At what biaxial strain in the (100) plane does the mean nearest-neighbour distance of Ta3VMo2C6 (Pm) reach 2.135 Å, within 0.002 Å? Calculations with PBE in GPAW 26.7.0 are used to answer this. Calculations are available only at -4.5, -3, -1.5 and 0 %.

The first run, at -4.5 %, gives 2.108 Å. It is known that stretching a crystal usually moves its atoms apart. With the value so far too low, the search moves to -3 %, which yields 2.121 Å.

From a linear estimate through the last two points, the target lies at about -1.4 %. The run at the nearest available setting, -1.5 %, gives 2.135 Å. The target value 2.135 Å is reached within the tolerance, which ends the search.